### Selecting from crystals that contain gallium by Fermi velocity

This search goes through 14 crystals that contain gallium to find one with a Fermi velocity of 8.1 ×10⁵ m/s within 0.3 ×10⁵ m/s. The calculations use PBEsol in SIESTA, one crystal at a time.

For each candidate, the mean nearest-neighbour distance is already known from previous calculations. The values are:

```
candidate          mean nearest-neighbour distance (Å)
GaSb (rock salt)                                2.8681
GaS (rock salt)                                 2.6039
Al2Ga (I4/mmm)                                  2.8260
ScGaPd2 (Heusler)                               2.7301
GaCuSe2 (P3m1)                                  2.4004
Ga2SbCl (R-3m)                                  2.8547
GaInTe2 (R-3m)                                  2.9862
GaAuAsP (P3m1)                                  2.3906
Al2Ga (CdI2 type)                               2.8440
GaInS2 (P4/mmm)                                 2.7113
TaGa (Cmmm)                                     2.7453
HfGaAu2 (Heusler)                               2.8300
GaAuTe2 (R-3m)                                  2.8789
Hf2GaC (R-3m)                                   2.4173
```

Since earlier results for crystals that contain gallium show that a larger mean nearest-neighbour distance mostly goes with a higher Fermi velocity, the mean nearest-neighbour distance serves as a guide in this search.

1. For Hf2GaC, the first crystal calculated, the result is 6.2 ×10⁵ m/s.
2. To bring the value up, we go to a larger mean nearest-neighbour distance. The candidate GaInS2, at 2.7113 Å, gives 8.0 ×10⁵ m/s.

This crystal therefore meets the requirement, which completes the search.